Screening crystals that contain yttrium for a target band gap

Calculations with r2SCAN+rVV10 in VASP 6.6.1 are carried out on 13 crystals that contain yttrium, one at a time, to find one with a band gap of 2.98 eV, within 0.20 eV. The crystal structures used in these calculations had previously been relaxed with PBE. For all candidates, the mean atomic mass is available in advance. The values are as follows.

| candidate | structure | mean atomic mass (u) |
|---|---|---|
| LaYAl2O6 | I-42m | 37.8 |
| Y6ScInN8 | R-3m | 50.3 |
| YAlO3 | cubic perovskite | 32.8 |
| LaYTa2O8 | C2 | 59.8 |
| YAl4N5 | I4/m | 26.7 |
| YAl3N4 | Cmmm | 28.2 |
| YPd2Sb2 | P4/nmm | 109.1 |
| YIn4N5 | Immm | 61.8 |
| YAlGa4N6 | P3m1 | 39.9 |
| YIn4N5 | I4/m | 61.8 |
| YHfRu2 | P4/mmm | 117.4 |
| LaYTa2O8 | P2 | 59.8 |
| La5Y3H8O8 | P-4m2 | 45.7 |

In earlier results for crystals that contain yttrium, those with a higher mean atomic mass have mostly shown a smaller band gap. The search makes use of this relation when selecting candidates.

The search begins with YHfRu2. Its band gap is calculated to be 0.00 eV. The value lies below the target. The search therefore moves to YIn4N5 (Immm), whose mean atomic mass of 61.8 u is lower, and obtains 0.38 eV. Since the result falls short of the target, the next candidate should have a lower mean atomic mass. YAl4N5, at 26.7 u, is selected and yields 3.00 eV. This crystal is therefore the one sought, and the search ends after three runs.